## Finding a crystal with a given effective hole mass among crystals of space group P3m1 that contain sulfur

Which of 11 crystals of space group P3m1 that contain sulfur has an effective hole mass of 0.552 mₑ, within 0.010 mₑ? Calculations in GPAW 26.7.0 with LDA answer this, one candidate after another. The following table lists the minimum direct gap of the candidates. Each value is taken from earlier calculations.

```
candidate,minimum direct gap (eV)
ZnCd3S4,1.108
GaIn3Se3S,0.353
Al3Ga5S8,1.903
W2Se3S,1.372
Zn2BeS3,2.832
ZnBeS2,3.217
Ga4TeSeS2,0.332
ScCuS2,1.443
CaZn3S4,1.917
Zn5HgS6,0.923
Zn8Te2Se3S3,0.311
```

Among crystals of space group P3m1 that contain sulfur, a larger minimum direct gap mostly goes with a larger effective hole mass. Earlier results show this. We use it to choose the next candidate.

The search begins with Ga4TeSeS2, which gives 0.246 mₑ. The value lies below the target. So the next candidate should have a larger minimum direct gap. We take Al3Ga5S8, whose minimum direct gap is 1.903 eV. The result is 0.493 mₑ. This result is too low. A crystal with a larger minimum direct gap is tried next. That is CaZn3S4, with a minimum direct gap of 1.917 eV. It gives 0.613 mₑ. The closest result of the search was 0.493 mₑ, found for Al3Ga5S8. By the guiding rule and the values obtained, the wanted minimum direct gap lies between 1.903 eV and 1.917 eV. None of the untried candidates reaches that range. The search ends at this point.